## Screening crystals of three elements for a target formation energy

I search 8 crystals of three elements for a formation energy of −0.40 eV/atom, within 0.05 eV/atom, calculating each candidate in turn with PBEsol in SIESTA.

Earlier calculations provide the volume per atom for all candidates, as follows.

| candidate | structure | volume per atom (Å³) |
|---|---|---|
| La2Mg5Cd3 | C222 | 25.4 |
| InAuO | Cmme | 19.4 |
| GeSn2Se3 | P-3m1 | 25.5 |
| Ni4Si3Ge | R3 | 11.6 |
| TiCrN2 | P6_3/mmc | 9.0 |
| KCu4Se3 | P4/mmm | 18.9 |
| HfWO4 | Pc | 10.8 |
| Cd3HgTe4 | R3m | 33.7 |

The choice follows what earlier results show for crystals of three elements, namely that the formation energy tends to rise with the volume per atom. For KCu4Se3, the first candidate, the formation energy comes out as −0.30 eV/atom. Too high, so I move to a smaller volume per atom and pick Ni4Si3Ge (11.6 Å³). The result is −0.42 eV/atom. This crystal meets the target, and I end the search.